## Searching films that contain aluminium for a chosen ionisation energy

Which of 9 films that contain aluminium has an ionisation energy of 3.479 eV, within 0.070 eV? To answer this, we calculate the ionisation energy with PBEsol in VASP, one candidate at a time.

The following table shows the band gap of the candidates, as found in earlier calculations.

```json
[
  {"candidate": "AlAuO2(11-20)", "crystal structure": "R-3m", "film": "5.8 Å", "band gap (eV)": 0.754},
  {"candidate": "CaAlCuSb2(11-20)", "crystal structure": "P3m1", "film": "8.8 Å", "band gap (eV)": 0.477},
  {"candidate": "AlGaPN(010)", "crystal structure": "Cm", "film": "7.0 Å", "band gap (eV)": 0.969},
  {"candidate": "ScAlGaN3(110)", "crystal structure": "I4mm", "film": "6.5 Å", "band gap (eV)": 1.487},
  {"candidate": "La2AlGaO6(100)", "crystal structure": "I4/m", "film": "5.4 Å", "band gap (eV)": 3.308},
  {"candidate": "Al2GaAs3(100)", "crystal structure": "I-4m2", "film": "10.0 Å", "band gap (eV)": 0.681},
  {"candidate": "Sc4AlN5(110)", "crystal structure": "I4/m", "film": "14.7 Å", "band gap (eV)": 0.457},
  {"candidate": "ScAlAsP(100)", "crystal structure": "Pmn2_1", "film": "6.1 Å", "band gap (eV)": 0.825},
  {"candidate": "AlN(10-10)", "crystal structure": "wurtzite", "film": "13.5 Å", "band gap (eV)": 2.699}
]
```

Among films that contain aluminium, earlier results show a general pattern: where the band gap is larger, the ionisation energy is mostly higher as well. This helps guide the search. The search starts with Al2GaAs3(100), which gives 5.210 eV. This is too high, so a crystal with a smaller band gap comes next: Sc4AlN5(110), with 0.457 eV. It gives 3.508 eV. This matches the target within the tolerance, so this crystal is the one we were looking for.